The task is to find the biaxial strain in the (001) plane at which Fe9Pd2Pt (P4/mmm) has an in-plane stress of 0.312 GPa, to within 0.070 GPa. Calculations with PBEsol, performed in VASP 6.6.1, provide the answer. Calculations can be carried out only at the following settings: -1, -0.5, +0.5 and +1 %.

The run at -0.5 % serves as a starting point and gives -0.391 GPa.
It is known that more stretching needs more tensile stress. With the present value too low, the search therefore continues with +1 %, and the result is 0.446 GPa.
The runs at -0.5 % and +1 % fall on either side of the target, so we continue at +0.5 % and obtain 0.281 GPa.
With this value the target of 0.312 GPa is met within the tolerance, and the search is finished.
By interpolation, the setting giving exactly 0.312 GPa is about +0.594 %.